We look for the share of As replaced by Sb that brings the lattice parameter c of AlTlAsP (P3m1) to 6.925 Å, with a tolerance of 0.010 Å, using PET-OMat-S+D3(BJ) calculations in UPET 0.3.1. The runs are restricted to 0, 33.3, 66.7 and 100 %, and no other settings can be used.

At 100 %, the first calculation gives 7.021 Å. At the extreme setting the value is too high. With no setting further out to try, the search has to continue on the opposite side, and 33.3 % is the next candidate. Its result is 6.841 Å. A straight line through the last two runs reaches the target at about 64 %. The nearest available setting is 66.7 %, which gives 6.928 Å. As this falls within the tolerance, we stop the search, having made three runs in total.